Finding the biaxial strain in the (010) plane that gives ZrTi2NbSi6Ge2 (C222) a target in-plane stress

The question is at which biaxial strain in the (010) plane the in-plane stress of ZrTi2NbSi6Ge2 (C222) reaches −5.5 GPa, within 0.5 GPa. I approached it with PBEsol calculations in the unnamed plane-wave code. It should be said that the calculations are restricted to -1.6, -0.8, +0.8 and +1.6 %.

At +0.8 %, the calculation gives 2.4 GPa. Because more stretching needs more tensile stress, and the current value is too high, the appropriate next step is −1.6 %. The run there gives −5.3 GPa. This agrees with −5.5 GPa within the tolerance, so no further runs are needed.